Sought here is the biaxial strain in its plane at which PdSeO3 (single layer) attains a minimum direct gap of 1.75 eV, within 0.01 eV, as calculated with r2SCAN in VASP. Structural relaxation preceded the calculations and was done with PBEsol. Runs are restricted to -1.5, 0, +1.5 and +3 %, and no intermediate settings can be computed.

With the first setting, 0 %, the value is 1.68 eV. With the value below the target and only one run so far, a second run at +3 % is needed. It yields 1.78 eV.

According to a straight line through the last two runs, about +2.1 % should meet the target. The run at +1.5 %, the closest setting, gives 1.73 eV. Here no available setting meets the tolerance. The target of 1.75 eV falls between the results for the adjacent settings +1.5 % and +3 %. The closest result is 1.73 eV, from +1.5 %. On a straight line between the two, the target would lie at about +2.1 %.